Target: linear thermal expansion coefficient at 300 K of 26.6 ×10⁻⁶/K, tolerance 0.6 ×10⁻⁶/K, among 9 crystals of space group R-3m that contain arsenic. Linear thermal expansion coefficient at 300 K is computed per candidate, using PBEsol in VASP 6.6.1. Bulk modulus of the candidates, from earlier calculations:

| candidate | bulk modulus (GPa) |
|---|---|
| Ba2AsCl | 28.3 |
| As | 56.5 |
| K4CdAs2 | 16.0 |
| GaInAs2 | 76.3 |
| Ca2AsI | 33.9 |
| K3Cu3As2 | 28.0 |
| Al2AsP | 98.0 |
| K4ZnAs2 | 16.6 |
| SrSn2As2 | 47.5 |

The choice follows a trend seen before in crystals of space group R-3m that contain arsenic. A higher bulk modulus there mostly means a smaller linear thermal expansion coefficient at 300 K.

First candidate: As. Linear thermal expansion coefficient at 300 K: 11.4 ×10⁻⁶/K.

The result is below target, so K4CdAs2, with a lower bulk modulus of 16.0 GPa, is next. It gives 27.0 ×10⁻⁶/K.

Match found after two runs: this is the crystal that was sought.